We search 10 point defects in crystals that contain tin for a change in volume per atom of 1.8 %, with a tolerance of 0.2 %. Candidates are calculated one by one using PBE+D3(BJ) in VASP. The following table gives the distance to the site's neighbours of the candidates, taken from earlier calculations.

| candidate | crystal structure | defect | mean distance to neighbours (Å) |
|---|---|---|---|
| Sn3SeS5 | P3m1 | I-doped, cell of 36 atoms | 3.0271 |
| HfSnSeS3 | P3m1 | Nb-doped, cell of 24 atoms | 2.5607 |
| TiSn2S6 | C2/m | Al-doped, cell of 27 atoms | 2.4365 |
| HfSn3Se6S2 | P3m1 | I-doped, cell of 36 atoms | 3.0009 |
| Ti2Sn2SeS7 | P3m1 | Bi-doped, cell of 36 atoms | 2.6884 |
| ReSnS4 | P-6m2 | Br-doped, cell of 24 atoms | 2.7393 |
| PtSnSeS3 | Pm | Ga-doped, cell of 24 atoms | 2.5058 |
| NbSnSe2S2 | P2/m | N-doped, cell of 24 atoms | 2.1048 |
| HfSnTe2S2 | P3m1 | Ga-doped, −0.5% biaxial strain in the (0001) plane, cell of 24 atoms | 2.6767 |
| PtSnSe3S | Pm | 12.5% Al | 2.5477 |

Within point defects in crystals that contain tin, earlier results show that the change in volume per atom is mostly larger when the distance to the site's neighbours is larger. Candidates are chosen with this in mind.

1. The search begins with Ga-doped PtSnSeS3, which gives -4.4 %.
2. Since the value is below the target, the next choice is I-doped Sn3SeS5, whose distance to the site's neighbours is larger at 3.0271 Å. The result is 1.9 %.

With this result the target of 1.8 % is met, and the search among the crystals is complete.